## Locating the share of In replaced by Al that sets the mean nearest-neighbour distance of InAgO2 (P6_3/mmc)

We searched for the share of In replaced by Al at which the mean nearest-neighbour distance of InAgO2 (P6_3/mmc) equals 2.1288 Å to within 0.0100 Å. All runs used MACE-MPA-0 as implemented in MACE 0.3.16. Runs can be performed at 0, 16.7, 50, 83.3 and 100 %, and at no other setting.

At 50 %, the first calculation gave 2.0317 Å. The result fell short of the target. A second run at 0 % was needed to see which way to move, and it gave 2.1516 Å. Drawing a straight line through the last two results gives about 10 % for the target. The closest setting available, 16.7 %, gave 2.1001 Å. No available setting meets the tolerance. The results for 0 % and 16.7 %, two adjacent settings, lie on either side of 2.1288 Å. The better of these is 0 %, giving 2.1516 Å. Interpolating linearly between them, the target would be reached at about 7 %.

A complete record of the runs, in the order in which they were made, is given in the table below.

```
share replaced (%),mean nearest-neighbour distance (Å)
50,2.0317
0,2.1516
16.7,2.1001
```